Ga8As7P (Cm): the share of Ga replaced by Al at which a target lattice parameter c is reached

Sought is the share of Ga replaced by Al at which Ga8As7P (Cm) has a lattice parameter c of 13.8537 Å (within 0.0005 Å). Calculations with r2SCAN in GPAW are used for this. The runs are restricted to 0, 25, 62.5, 75 and 100 %.

A starting run at 100 % yields 13.8569 Å.

Too high a value was returned by the first run, made at an extreme setting. This left settings on a single side, of which 75 % was taken next. It gave 13.8539 Å. With 13.8539 Å at 75 %, the target is reached. The search took two runs.